We look among 13 crystals of space group P4mm that contain oxygen for one with a longitudinal speed of sound of 7.497 km/s, within 0.100 km/s. The candidates are calculated one after the other with SevenNet-0, using SevenNet. The table below gives the mean atomic mass of each candidate, which is known in advance.

| candidate | mean atomic mass (u) |
|---|---|
| HfTiPb2O6 | 73.7 |
| La2SnPbO2 | 106.0 |
| Ba2TiPbO6 | 62.6 |
| Sr2TiPbO6 | 52.6 |
| Sr2ZrHfO6 | 54.1 |
| Li2Pt4BiAsO8 | 75.4 |
| Ba2ZrTiO6 | 51.0 |
| ReMoO6 | 47.3 |
| Sr2ZrPbO6 | 57.0 |
| Li2Pd4BiAsO8 | 53.2 |
| Sr2SnPbO6 | 59.7 |
| MoTeO6 | 39.9 |
| Sr2ZrSnO6 | 48.1 |

The choice is guided by earlier results for crystals of space group P4mm that contain oxygen, in which those with a higher mean atomic mass mostly have a lower longitudinal speed of sound. The search begins with Sr2ZrPbO6, for which the calculation gives 4.983 km/s. That is too low, so the next candidate is a crystal with a lower mean atomic mass: MoTeO6, whose mean atomic mass is 39.9 u. It gives 7.546 km/s. This is the crystal that was sought, so the search stops after two runs.